## Which of the crystals of two elements has the wanted effective electron mass

Goal: an effective electron mass of 0.318 mₑ, to within 0.010 mₑ. The candidates are 11 crystals of two elements. WC calculations in FLEUR MaX-R8.1 are run for one at a time. Structure relaxation was done separately, with r2SCAN. From earlier calculations, we already have the minimum direct gap for each candidate:

```
candidate    structure  minimum direct gap (eV)
ZnS           wurtzite                      2.1
BAs        zinc blende                      3.3
CdS           wurtzite                      1.0
PbS           P6_3/mmc                      1.3
K3P              Fm-3m                      1.0
CsF          rock salt                      5.7
BP         zinc blende                      3.4
BSb        zinc blende                      2.5
BP            wurtzite                      2.7
ZrO2          P4_2/nmc                      4.1
BN         zinc blende                      8.8
```

For crystals of two elements, earlier results help. When the minimum direct gap is larger, the effective electron mass is mostly larger as well. The choice follows this trend.

The search begins with ZnS. It gives 0.168 mₑ.

That is too low. So a crystal with a larger minimum direct gap comes next: ZrO2, whose minimum direct gap is 4.1 eV. It gives 0.780 mₑ.

That is too high. So a crystal with a smaller minimum direct gap comes next: BP (wurtzite), whose minimum direct gap is 2.7 eV. It gives 0.343 mₑ.

By a straight line through the last two points, the target needs a minimum direct gap near 2.6 eV. BSb is closest, at 2.5 eV, and gives 0.312 mₑ.

That is close enough to 0.318 mₑ. The search ends after four runs.